## Finding the biaxial strain in the (001) plane that gives YSc7N8 (P2/m) the right mean nearest-neighbour distance

This search looks for the biaxial strain in the (001) plane that brings the mean nearest-neighbour distance of YSc7N8 (P2/m) to 2.2546 Å, to within 0.0030 Å, using PET-OMat-S in UPET 0.3.1. Because runs can only be performed at -4.5, -3, -1.5 and 0 %, the question comes down to choosing among these settings.

At -1.5 %, the opening run comes out at 2.2447 Å.

So far the result is too low. Physics offers a guide here: stretching a crystal usually moves its atoms apart. Following that hint, the next run uses 0 % and yields 2.2601 Å.

No available setting delivers the target of 2.2546 Å within the tolerance. It lies between the results of the neighbouring settings -1.5 % and 0 %, of which 0 % is closer at 2.2601 Å. Drawing a straight line between those two results suggests the target would be met at around -0.5 %.